### Searching crystals that contain nitrogen for a chosen elastic constant C44

Which of 9 crystals that contain nitrogen gives an elastic constant C44 of 75 GPa? We accept results within 4 GPa. Calculations use SevenNet-l3i5 in SevenNet 0.13.0, one candidate at a time. For each candidate, the formation energy is known from earlier calculations. The table lists these values.

```
candidate  structure  formation energy (eV/atom)
Y2ScAl2N5        R3m                       -1.30
Ti3GaN2     P6_3/mmc                       -1.45
Nb2WCN2        P-6m2                       -0.44
HfTi4V2N7        R3m                       -1.55
YTi3N          Pm-3m                       -0.60
ZrHfN2        P4/mmm                       -1.75
Si3Pb3N8          R3                        0.23
ZrHfVN3         P3m1                       -1.47
TiMoN2          R-3m                       -0.96
```

Earlier results for crystals that contain nitrogen show a trend. Those with a higher formation energy mostly have a lower elastic constant C44. We use this to guide the choice.

Candidate 1 is YTi3N. It gives 20 GPa. This is too low. So we pick a crystal with a lower formation energy: ZrHfVN3, at -1.47 eV/atom. It gives 113 GPa. A straight line through the last two points hits the target near a formation energy of -1.11 eV/atom. The best remaining match is TiMoN2, at -0.96 eV/atom. Its result is 105 GPa. Status: finished, no crystal found. From the results and the search rule, the wanted crystal would need a formation energy from -0.96 eV/atom to -0.60 eV/atom. No remaining candidate has a formation energy in that span. The closest value was the one for TiMoN2, at 105 GPa.